For 8 crystals of space group P6_3mc, the task is to find one whose band gap equals 2.0 eV within 0.1 eV, by calculating the band gap of single candidates in GPAW with PBE+D3.

Earlier calculations provide the mean nearest-neighbour distance for every candidate, as shown below.

```
candidate  mean nearest-neighbour distance (Å)
MgZnSe2                                  2.481
GaSe                                     2.470
In2SeS                                   2.599
SiC                                      1.892
ZnS                                      2.328
SnS2                                     2.587
GaS                                      2.361
GaTe                                     2.569
```

For crystals of space group P6_3mc, earlier results indicate that the band gap is mostly smaller where the mean nearest-neighbour distance is larger. The candidates are chosen on this basis.

The search begins with In2SeS, giving 0.5 eV. Being below the target, the result points to a smaller mean nearest-neighbour distance. For SiC (mean nearest-neighbour distance 1.892 Å), the calculation gave 2.0 eV. The result lies within the tolerance, and the crystal is taken as the one that was looked for.